Searching crystals that contain oxygen for a given maximum atomic spin moment

Among 12 crystals that contain oxygen, we are looking for one with a maximum atomic spin moment of 0.87 μB, within 0.10 μB. We compute the maximum atomic spin moment for one crystal after another, using PBE in CP2K 2026.2. Before any of this, the structures had already been relaxed with PBEsol. From earlier calculations, we already know the density of states near the Fermi level of each candidate:

<table>
<tr><th>candidate</th><th>structure</th><th>DOS within 0.2 eV of the Fermi level (states/eV per atom)</th></tr>
<tr><td>LaTiO3</td><td>P3m1</td><td>0.87</td></tr>
<tr><td>CeRuPO</td><td>P4/nmm</td><td>0.27</td></tr>
<tr><td>Ba2FeMoO6</td><td>Fm-3m</td><td>0.18</td></tr>
<tr><td>ZrCo2PbO6</td><td>P4/mmm</td><td>0.36</td></tr>
<tr><td>CaFePb2O4</td><td>Pmmm</td><td>0.25</td></tr>
<tr><td>NbVO4</td><td>Cmmm</td><td>0.51</td></tr>
<tr><td>CdFePb2O4</td><td>Pmmm</td><td>0.26</td></tr>
<tr><td>Sr2TiRuO6</td><td>P4/mmm</td><td>0.36</td></tr>
<tr><td>ZnCoSO</td><td>P3m1</td><td>0.31</td></tr>
<tr><td>CaRu2PbO6</td><td>I-42m</td><td>1.00</td></tr>
<tr><td>BaMgIrO4</td><td>I4mm</td><td>0.47</td></tr>
<tr><td>SrZrFe2O6</td><td>R32</td><td>0.45</td></tr>
</table>

We can use a trend from earlier results: among crystals that contain oxygen, when the density of states near the Fermi level goes up, the maximum atomic spin moment mostly goes down. So when the maximum atomic spin moment should be smaller, we pick a candidate whose density of states near the Fermi level is higher.

Our first choice is CdFePb2O4, and we get 3.02 μB.

Too high. NbVO4, whose density of states near the Fermi level is 0.51 states/eV per atom, is higher in density of states near the Fermi level and gives 1.80 μB.

The result exceeds the target. The next choice, LaTiO3, has a higher density of states near the Fermi level of 0.87 states/eV per atom and gives 0.00 μB.

Let's take stock after three runs. Going by the results so far and the rule we used to steer the search, the crystal we want should have a density of states near the Fermi level between 0.51 states/eV per atom and 0.87 states/eV per atom. None of the candidates we haven't tried yet falls in that window, so the search ends here without a match. The closest we got was LaTiO3, at 0.00 μB.